For ZnCd2Se3 (I-4m2), we searched for the biaxial strain in the (001) plane at which the density equals 5.24 g/cm³ to within 0.01 g/cm³, using PET-OMat-S as implemented in UPET. Runs could be performed only at 0, +1, +2 and +3 %.

At 0 %, the first calculation yields 5.27 g/cm³. At this point the value is too high. It is known that stretching a crystal usually lowers its density. Following this, we chose +2 %, which gives 5.20 g/cm³. A straight line through the last two runs reaches the target at about +0.9 %. The nearest available setting is +1 %, which gives 5.23 g/cm³. This is within the tolerance of the target, and the search ends here.